A search through crystals of space group Pm for a specific net spin moment per atom

The question is which of 11 crystals of space group Pm has a net spin moment per atom of 0.12 μB, within 0.02 μB. The net spin moment per atom is calculated with PBE in CP2K, one candidate at a time. The crystal structures were relaxed beforehand with PBEsol, not with the method used for these values.

Here are the densities of states near the Fermi level of the candidates, taken from calculations done before:

<table>
<tr><th>candidate</th><th>DOS within 0.2 eV of the Fermi level (states/eV per atom)</th></tr>
<tr><td>MnCoB2P2</td><td>0.548</td></tr>
<tr><td>Fe2CoNiB4</td><td>0.465</td></tr>
<tr><td>Co4Si3Ge</td><td>0.430</td></tr>
<tr><td>MnFe2NiB4</td><td>0.385</td></tr>
<tr><td>ZrIrMo2Si4</td><td>0.662</td></tr>
<tr><td>Cr2BiSb3</td><td>0.555</td></tr>
<tr><td>CrW3CN3</td><td>0.554</td></tr>
<tr><td>VNi2Pd3SiGe2</td><td>0.829</td></tr>
<tr><td>MnNiB2P2</td><td>0.320</td></tr>
<tr><td>MnAl5Co2NiPt</td><td>0.465</td></tr>
<tr><td>BaCaRu2O6</td><td>1.043</td></tr>
</table>

A rule of thumb from earlier work on crystals of space group Pm: where the density of states near the Fermi level is higher, the net spin moment per atom is mostly smaller. This guides the choice here. For BaCaRu2O6, the first one tried, the net spin moment per atom is 0.00 μB. That is too low, so the next candidate should have a lower density of states near the Fermi level: VNi2Pd3SiGe2, with 0.829 states/eV per atom. It gives 0.00 μB. To bring the value up, the next candidate needs a lower density of states near the Fermi level. That is ZrIrMo2Si4, with 0.662 states/eV per atom, which gives 0.06 μB. The result is below the target, so I moved to a crystal with a lower density of states near the Fermi level, namely Cr2BiSb3 (0.555 states/eV per atom). That gives 0.96 μB. So the search ends without a hit. Going by the results so far and the rule that guided the search, the crystal we want should have a density of states near the Fermi level between 0.555 states/eV per atom and 0.662 states/eV per atom, but none of the candidates left untried falls in that window. The closest we got was ZrIrMo2Si4's, at 0.06 μB, after four runs.